# Tuning the band gap of WMoSe4 (single layer) by strain along the line at right angles to a shortest lattice vector under uniaxial stress

Calculations with PBE in FLEUR are used to find the strain along the line at right angles to a shortest lattice vector under uniaxial stress at which the band gap of WMoSe4 (single layer) comes to 1.53 eV, to within 0.01 eV. The underlying structures are those obtained from an earlier relaxation with PBEsol. Calculations are available only at 0, +1.2, +2.4 and +3.6 %.

A first calculation at 0 % yields 1.55 eV. A value that is too high at the very edge of the range leaves only one direction open. Accordingly, +2.4 % is tried next, with a result of 1.49 eV. A straight line through the two most recent results suggests the target near +0.8 %. The closest available setting is at +1.2 %, and there the value is 1.53 eV. The value is thus close enough to the target of 1.53 eV, and the search concludes.